Task: among 9 tantalum-doped crystals, find one with a substitution energy of -1.4 eV, within 0.1 eV. Each candidate is calculated in turn with PBEsol in VASP.

We already have the change in volume per atom of each candidate from earlier calculations. They are listed below.

| candidate | crystal structure | defect | change in volume (%) |
|---|---|---|---|
| TiNbCN | P4/mmm | Ta-doped, cell of 32 atoms | 0.016 |
| W3MoSi8 | P2/m | Ta-doped, cell of 24 atoms | 0.884 |
| NbAlO4 | C2/m | Ta-doped, cell of 36 atoms | 0.079 |
| Nb2PC | P6_3/mmc | Ta-doped, cell of 32 atoms | -0.017 |
| TiSnPb2O6 | P4mm | Ta-doped, cell of 40 atoms | 0.352 |
| NbWSi3C5 | P3m1 | Ta-doped, cell of 40 atoms | 0.031 |
| Ir3W | P6_3/mmc | Ta-doped, cell of 24 atoms | 0.380 |
| Zr2HfN3 | P-3m1 | Ta-doped, cell of 24 atoms | -1.090 |
| HfB2 | P6/mmm | Ta-doped, cell of 24 atoms | -1.064 |

The rule for tantalum-doped crystals is simple. A larger change in volume per atom mostly comes with a lower substitution energy. So change in volume per atom guides the search.

Start with Ta-doped NbAlO4. The result is -0.5 eV.

The result is above the target. We pick a crystal with a larger change in volume per atom. This is Ta-doped Ir3W, at 0.380 %. It gives -1.4 eV.

So this is the crystal we wanted. It meets -1.4 eV.